## Finding the strain along [11-20] under uniaxial stress that gives Pt4Si3Ge3 (P-6m2) a target volume per atom

The target here is a volume per atom of 17.337 Å³ for Pt4Si3Ge3 (P-6m2), accepted within 0.005 Å³. Runs at different values of the strain along [11-20] under uniaxial stress are calculated with PBE in VASP until one meets it. Runs are available only at the following settings: 0, +1, +2 and +3 %.

A first run is made at 0 %. It gives 17.320 Å³. A result that is too low can be corrected with a known relation, namely that stretching a crystal usually gives it more volume. Following it, the search continues at +1 %, which gives 17.347 Å³. The search ends without a setting inside the tolerance. Between 0 % and +1 %, two adjacent settings, the result passes through 17.337 Å³, yet neither run is close enough. The nearer one is +1 %, giving 17.347 Å³, and a linear estimate puts the target at roughly +0.6 %.